The pressure at which the elastic constant C12 of NbC (rock salt) reaches 123.73 GPa, within 0.60 GPa, is sought by calculations with PBEsol in Quantum ESPRESSO 7.5. Calculations are available for 0, 2.5, 5 and 7.5 GPa only.

At 7.5 GPa, the first run yields 134.69 GPa. A value that is too high was obtained in the first run, which used the extreme setting. Only one side is therefore left, and 2.5 GPa is run next, giving 127.21 GPa. A straight line through the last two runs reaches the target at about 0.2 GPa. The nearest available setting, 0 GPa, gives 123.44 GPa. With this, the tolerance is satisfied. In total, three runs were made.

The runs are summarised in the following table, in the order in which they were carried out.

| pressure (GPa) | C12 (GPa) |
|---|---|
| 7.5 | 134.69 |
| 2.5 | 127.21 |
| 0 | 123.44 |